Among 13 crystals that contain copper, the search looks for a density of 3.933 g/cm³, within 0.500 g/cm³. Each candidate receives its own calculation with PET-OMAD-S in UPET 0.3.1.

The candidates and their known mean atomic masses are as follows.

```
candidate	structure	mean atomic mass (u)
RbTiCuN2	P-4m2	44.98
Ni4CuAgSn2	P4/mmm	80.45
ZnCu2SiS4	I-4	43.60
Cu3AgPt2	Amm2	114.78
Al4Cu2AsPSe4	C222	54.73
TaCu	P4/mmm	122.25
InCuTe2	I-42d	108.39
Ta3Cu	Cu3Au type	151.60
InCuPd2	P-6m2	97.80
Ni3Cu3Sn2	Pm	75.52
InCuSeS	P3m1	72.35
CuAu3	Cu3Au type	163.61
NiCu5	C2/m	62.74
```

The search relies on a trend from earlier results for crystals that contain copper: where the mean atomic mass is higher, the density is mostly higher as well. InCuSeS comes first and gives 5.324 g/cm³. Since the value lies above the target, the search picks Al4Cu2AsPSe4, whose mean atomic mass of 54.73 u is lower. It gives 4.255 g/cm³. This crystal meets the target of 3.933 g/cm³, so no further candidate follows.